On the choice of strain along [001] under uniaxial stress that gives ZrO2 (Pca2_1) a desired volume per atom

The question here is at which strain along [001] under uniaxial stress the volume per atom of ZrO2 (Pca2_1) reaches 11.39 Å³, within 0.01 Å³, and calculations with rigid-ion Morse in LAMMPS 22 Jul 2025 are used to answer it. Only the settings -1.6, -0.8, 0, +0.8 and +1.6 % are open to calculation, which means that the value in question has to be located within this fixed set.

A first calculation at -1.6 % yields 11.31 Å³.
It is known that stretching a crystal usually gives it more volume. With the current value too low, this fixes the side on which the search must continue, and the run with -0.8 % returned 11.36 Å³.
Taking the last two results as lying on a straight line gives an estimate of about -0.32 % for the target. The closest setting available is 0 %, where the calculation gives 11.41 Å³.
Between -0.8 % and 0 % there is no further setting to try, and neither of them brings the result within the tolerance of the target. The closest approach is that of 0 %, which gives 11.41 Å³. If the result varied linearly between the two, it would reach 11.39 Å³ at about -0.32 %.